Calculations with PBEsol, performed with Quantum ESPRESSO, are used to establish at which biaxial strain in the (0001) plane the volume per atom of SiO2 (P3_221) comes to 12.934 Å³ within 0.020 Å³. The settings open to calculation are restricted to -0.5, 0, +0.5 and +1 %.

The starting point is 0 %, for which 12.820 Å³ is found. Because the current result is too low and stretching a crystal usually gives it more volume, the search proceeds to +1 %. The value found there is 13.058 Å³. From a straight line through the two most recent results, the target is expected at about +0.48 %. At +0.5 %, the closest setting available, 12.938 Å³ is obtained. Since this falls within the tolerance, the search is complete, three runs having been made.